The task here is to find the strain along [111] under uniaxial stress at which TaFePb2O6 (Fm-3m) has a volume per atom of 12.874 Å³, allowing 0.008 Å³ either way. The calculations use r2SCAN in VASP. The settings at which I am able to carry out runs are 0, +1, +2 and +3 %.

I start with a run at 0 % and obtain 12.819 Å³. My result is too low at this point. Since stretching a crystal usually gives it more volume, the next setting should be +2 %. It gives 12.930 Å³.

Fitting a straight line through the two latest runs, I estimate +1.0 %. At +1 %, the closest setting available, the value is 12.875 Å³. That meets the tolerance, and the search is complete.